## A search over the pressure for the lattice parameter c of Ta2NbVN4 (P3m1)

The lattice parameter c of Ta2NbVN4 (P3m1) depends on the pressure, and the task is to find the setting at which it equals 11.7922 Å within 0.0020 Å. All calculations use PBE in Quantum ESPRESSO 7.5. It should be kept in mind that the runs are restricted to the settings 0, 1.5, 3, 4.5 and 6 GPa.

Starting at 0 GPa, the calculation returns 11.8086 Å. Pressure usually shortens the lattice parameters, as is known from physics. With the current value too high, this fixes the side on which the next setting lies, and 3 GPa was therefore run. Its result was 11.7908 Å.

This is close enough to the target to end the search, which took two runs in total. A closer estimate follows from interpolating between the runs, which gives about 2.76 GPa for exactly 11.7922 Å.